The aim is to find, among 11 indium-doped crystals, one whose change in volume per atom comes to 1.786 %, within 0.090 %. I ran PBE in VASP 6.6.1 for one candidate at a time.

The table below lists the distance to the site's neighbours of each candidate, taken from earlier calculations.

| candidate | crystal structure | defect | mean distance to neighbours (Å) |
|---|---|---|---|
| VO2 | P4_2/mnm | In-doped, cell of 24 atoms | 2.150 |
| SiGe | Pmma | In-doped, cell of 32 atoms | 2.578 |
| Hg4Te3Se | P-43m | In-doped, cell of 32 atoms | 2.832 |
| Si7Ge | Cm | In-doped, cell of 32 atoms | 2.544 |
| CaBe2Ge2 | P4/nmm | In-doped, cell of 30 atoms | 2.525 |
| Si3GeC4 | P-43m | In-doped, cell of 32 atoms | 2.152 |
| SiC | P6_3mc | In-doped, cell of 48 atoms | 2.133 |
| VZn3 | Cu3Au type | In-doped, cell of 32 atoms | 2.782 |
| HfTiSi2C4 | P3m1 | In-doped, cell of 32 atoms | 2.228 |
| Au5Sn | R32 | In-doped, cell of 24 atoms | 2.978 |
| MnCr2S4 | spinel | In-doped, cell of 28 atoms | 2.489 |

For indium-doped crystals, the earlier data suggest a pattern: the distance to the site's neighbours and the change in volume per atom mostly move in opposite directions. So when I needed a smaller change in volume per atom, I looked at candidates with a larger distance to the site's neighbours.

I started with In-doped SiGe, whose change in volume per atom came out as 2.008 %. That is too high, so I moved to a crystal with a larger distance to the site's neighbours: In-doped VZn3, at 2.782 Å. It gave 1.743 %. The value is close enough to 1.786 %, so this crystal is the one I wanted, found after two runs.